Determination of the biaxial strain in the (001) plane at which RuSi (P2_13) attains a specified in-plane stress

The aim is to find the biaxial strain in the (001) plane at which RuSi (P2_13) has an in-plane stress of 2.0 GPa, to within 0.5 GPa. Calculations were performed with PBEsol using the unnamed plane-wave code. The search is restricted to the computed settings, namely -1.5, -0.75, +0.75 and +1.5 %.

At −0.75 %, the initial calculation yields −2.4 GPa. As more stretching needs more tensile stress, and the value obtained so far was too low, the search continued with +0.75 %. The result was 2.3 GPa. With this result the target of 2.0 GPa is met within the tolerance, and the search ends.